# Which biaxial strain in the (001) plane gives SiO2 (rutile) the wanted band gap

The target is a band gap of 4.800 eV for SiO2 (rutile), with a tolerance of 0.040 eV. The setting varied is biaxial strain in the (001) plane. Each run is a PBEsol calculation in FLEUR. All calculations start from structures that had been relaxed with PBE. The choice of setting is limited to -2.4, -1.2, 0, +1.2 and +2.4 %.

The first run, at 0 %, gives 4.992 eV. The result is too high. With only one point, the direction is unknown. A second run at -1.2 % gives 5.182 eV.

The next setting comes from a straight line through the last two runs, which gives about +1.2 %. The nearest available choice is +1.2 %. The run there gives 4.820 eV. That is within the allowed distance from 4.800 eV. The search is complete.